Which of 11 crystals of space group I-4 that contain oxygen has a band gap of 2.3 eV, within 0.1 eV? The band gap is calculated for one candidate at a time, with LDA in VASP.

Each candidate has a known mean nearest-neighbour distance from earlier calculations. See the table.

```
candidate,mean nearest-neighbour distance (Å)
SrTiNbPbO6,2.10
SiGeSn2O8,1.78
SrCaZrTiO6,2.06
YNbGe2O8,1.83
Zr2HfTiO8,1.96
SrZrTiPbO6,2.09
BeSO4,1.49
BaCaHfTiO6,2.09
BeTeO4,1.64
ZrHf2TiO8,1.96
BeSeO4,1.62
```

The rule for crystals of space group I-4 that contain oxygen is simple. A larger mean nearest-neighbour distance mostly comes with a smaller band gap. So mean nearest-neighbour distance guides the search.

SrCaZrTiO6 is calculated first. Its band gap is 2.9 eV.

The result is above the target. We pick a crystal with a larger mean nearest-neighbour distance. This is SrTiNbPbO6, at 2.10 Å. It gives 0.0 eV.

Below the target. The next candidate, SrZrTiPbO6, has a smaller mean nearest-neighbour distance of 2.09 Å. It gives 2.4 eV.

So this is the crystal we wanted. It meets 2.3 eV.